Share of B replaced by Ga needed for a given entropy at 298 K in BP (zinc blende)

The aim is to find the share of B replaced by Ga at which BP (zinc blende) has an entropy at 298 K of 9.9 J/(K·mol of atoms), within 0.8 J/(K·mol of atoms). Method: PBEsol in VASP 6.6.1. Calculations can be done at 0, 25, 50, 75 and 100 % and at no other setting.

Starting at 100 % gives 26.2 J/(K·mol of atoms). Starting at the extreme setting left a value that is too high. Every remaining setting lies on one side. The next run uses 50 % and gives 18.3 J/(K·mol of atoms).

The direction holds, so the next run continues to 25 %. It gives 14.2 J/(K·mol of atoms). The last step moved toward the target but fell short. A run further on, at 0 %, gives 9.9 J/(K·mol of atoms). The result lies within the tolerance, so no further run is needed.